This section looks for a crystal among 12 crystals that contain aluminium whose Young's modulus is 131.07 GPa, give or take 3.00 GPa. Candidates are calculated one by one with PET-OMAD-S in UPET 0.3.1.

The table below summarizes what earlier calculations give for the formation energy of each candidate.

```json
[
  {"candidate": "MgAl2 (cubic Laves)", "formation energy (eV/atom)": 0.014},
  {"candidate": "Al4AsP3 (Cm)", "formation energy (eV/atom)": -0.532},
  {"candidate": "Al3Ga2SbAs4 (R3m)", "formation energy (eV/atom)": -0.298},
  {"candidate": "AlGa3P2N2 (P3m1)", "formation energy (eV/atom)": -0.332},
  {"candidate": "Al8SbAs6P (Pmm2)", "formation energy (eV/atom)": -0.395},
  {"candidate": "Al3Rh2Ru (P-3m1)", "formation energy (eV/atom)": -0.982},
  {"candidate": "Y2Al3SiSn (Cm)", "formation energy (eV/atom)": -0.496},
  {"candidate": "AlIn5Sb4As2 (Pm)", "formation energy (eV/atom)": -0.114},
  {"candidate": "Y3Al2InN6 (P3m1)", "formation energy (eV/atom)": -1.099},
  {"candidate": "Al6AsP5 (Pm)", "formation energy (eV/atom)": -0.543},
  {"candidate": "ZnAlPS (R3m)", "formation energy (eV/atom)": -0.708},
  {"candidate": "Al2AsP (R3m)", "formation energy (eV/atom)": -0.493}
]
```

For crystals that contain aluminium, a higher formation energy has mostly gone along with a lower Young's modulus in earlier results. That trend guides which candidate to try.

Starting with Al2AsP, the calculation gives 98.95 GPa.

Too low, so a lower formation energy is called for. The next choice is ZnAlPS, at -0.708 eV/atom, and it yields 101.58 GPa.

That is too low, so we turn to a crystal with a lower formation energy: Al3Rh2Ru, whose formation energy is -0.982 eV/atom. It gives 281.52 GPa.

Taken together, the results and the rule behind the search suggest that the wanted crystal has a formation energy somewhere between -0.982 eV/atom and -0.708 eV/atom. Among the candidates not yet tried, there is none in that range, and so the search closes without a match. Of everything computed, ZnAlPS's 101.58 GPa came nearest.